A target minimum direct gap among crystals that contain silicon

Let's search 13 crystals that contain silicon for one whose minimum direct gap comes to 0.504 eV, within 0.100 eV, calculating one candidate at a time with LDA (VWN) in FLEUR. These calculations start from structures relaxed earlier with another method, namely PBEsol. The table gives the mean atomic mass for all the candidates, known beforehand.

\begin{tabular}{lr}
\hline
candidate & mean atomic mass (u) \\
\hline
TiSiO4 (Cmmm) & 23 \\
Si3Ge5 (P-43m) & 56 \\
SiGe (wurtzite) & 50 \\
TiSiO4 (P2/c) & 23 \\
SiGe (Pmma) & 50 \\
Hf2Si3C5 (P3m1) & 50 \\
Si2GeSnO8 (Cmm2) & 31 \\
Si3SnC4 (Pmm2) & 31 \\
MgSiN2 (I-42d) & 20 \\
SiGeO4 (Cmmm) & 27 \\
SiO2 (I4\_1/amd) & 20 \\
ZnSiN2 (P3m1) & 30 \\
Si3GeC4 (Pmm2) & 26 \\
\hline
\end{tabular}

Here is what guides the choice: among crystals that contain silicon, a higher mean atomic mass mostly goes with a smaller minimum direct gap, going by earlier results.

Starting with SiO2, we get a minimum direct gap of 6.899 eV. That is too high, so a crystal with a higher mean atomic mass comes next: Si3Ge5, with a mean atomic mass of 56 u. It gives 0.442 eV. Here we have it: this crystal is the one we wanted.